This page records a search for the biaxial strain in the (001) plane that gives Sc5AlN6 (C2/m) a mean nearest-neighbour distance of 2.209 Å, within 0.002 Å. All runs were made with PBE in VASP 6.6.1. No settings other than 0, +1, +2 and +3 % are accessible for the runs.

A first run at 0 % gives 2.194 Å.

It is known that stretching a crystal usually moves its atoms apart. With the current value too low, the search was therefore moved to +1 %, which gave 2.209 Å. Since the tolerance is satisfied, the search stops at this point, after two runs.